## Tuning the volume per atom of Hf3Nb5N8 (Amm2) by share of N replaced by C

For Hf3Nb5N8 (Amm2), the share of N replaced by C is sought that gives a volume per atom of 11.171 Å³, with a tolerance of 0.020 Å³. All runs use PET-MAD-S 1.6 in UPET. The available settings are limited to 0, 25, 62.5, 87.5 and 100 %, and each run uses one of these.

The first run is made at 25 % and gives 11.326 Å³.

Above target, direction unknown. Second run at 0 %: 11.183 Å³.

That lies within the tolerance, and no further runs are needed.